The target is a band gap of 1.422 eV, within 0.200 eV, among 10 crystals that contain oxygen. Each candidate is calculated separately with PBEsol+D3 in GPAW. The crystal structures come from an earlier relaxation with r2SCAN. The table lists the known mean atomic mass of every candidate.

| candidate | structure | mean atomic mass (u) |
|---|---|---|
| ZnO | rock salt | 40.69 |
| ZnSnO3 | R32 | 46.42 |
| MgCu3O4 | Pm-3m | 34.87 |
| CdSnO3 | R32 | 55.82 |
| Al2O3 | C2/m | 20.39 |
| SnO2 | Fddd | 50.24 |
| Al2SiO5 | Pnnm | 20.26 |
| Mg3CdO4 | P-4m2 | 31.17 |
| RbZn2BO3F2 | R32 | 34.78 |
| KSrCO3F | P-6m2 | 29.39 |

For crystals that contain oxygen, earlier results link a higher mean atomic mass to lower values of band gap in most cases, which guides the choice of candidate.

The first candidate is Al2SiO5, with a band gap of 4.992 eV.

This is more than the target, which points toward a higher mean atomic mass. CdSnO3, with 55.82 u, gives 0.483 eV.

Through the last two results, a straight line meets the target near a mean atomic mass of 48.41 u. SnO2, with 50.24 u, is closest of those left and gives 2.032 eV.

The results so far and the rule that guided the search place the wanted mean atomic mass between 50.24 u and 55.82 u, but no untried candidate falls in that range. The closest result, after three runs, was that of SnO2, at 2.032 eV.